We look for the biaxial strain in the (0001) plane that brings the minimum direct gap of Si5GeC6 (P3m1) to 3.20 eV, to within 0.01 eV, with PBEsol calculations run in PySCF 2.15.1. Before the property calculations, each structure was relaxed with PBE. The available settings are -4.5, -3, -1.5 and 0 %, and no others.

At 0 %, the first result is 3.22 eV.

The first run used an end setting of the range and its result was too high, so only settings on one side remain. The next is -1.5 %, which gives 3.19 eV.

That meets the target 3.20 eV within the tolerance. Search complete after two runs.

Interpolation between runs puts the exact value of 3.20 eV at about -1.00 %.